We seek a crystal with a formation energy of −1.8568 eV/atom, within 0.0700 eV/atom, among 12 crystals of space group Pnma. Each candidate is calculated in turn with r2SCAN, using VASP 6.6.1. The mean atomic mass of each candidate needs no new calculation. It is given in the table below.

| candidate | mean atomic mass (u) |
|---|---|
| KTaO3 | 53.6 |
| In2O3 | 55.5 |
| Pt3B | 149.0 |
| TlSbS3 | 84.5 |
| CuAsS | 56.8 |
| AuAsS | 101.3 |
| CrHO2 | 21.3 |
| NaSbO3 | 38.5 |
| NbIrSi | 104.4 |
| PtSi | 111.6 |
| AgAsS | 71.6 |
| LaCu | 101.2 |

The choice among candidates rests on a trend seen earlier for crystals of space group Pnma. There, a higher formation energy mostly accompanies a higher mean atomic mass. For the first candidate, CrHO2, the formation energy is −1.9349 eV/atom. This result is too low. A crystal with a higher mean atomic mass is taken next. This is NaSbO3, with a mean atomic mass of 38.5 u, and it gives −1.8085 eV/atom. This crystal is therefore the one sought, and the search ends.